We searched for the strain along [010] under uniaxial stress at which SnPb3S4 (Pmm2) had a volume per atom of 25.91 Å³, allowing a deviation of 0.02 Å³. All runs used rev-vdW-DF2 in VASP. We could only run calculations at -2.4, -1.2, 0, +1.2 and +2.4 %, so we limited the search to these settings.

As a starting point we chose 0 %. The result was 26.12 Å³. At this point the value was too high. We knew that stretching a crystal usually gives it more volume, so we chose -2.4 % as the next setting, on the side that this pointed to. It gave 25.90 Å³. This met the target of 25.91 Å³ within the tolerance, so we stopped. Between the runs, an interpolation gave about -2.29 % as the setting for exactly 25.91 Å³.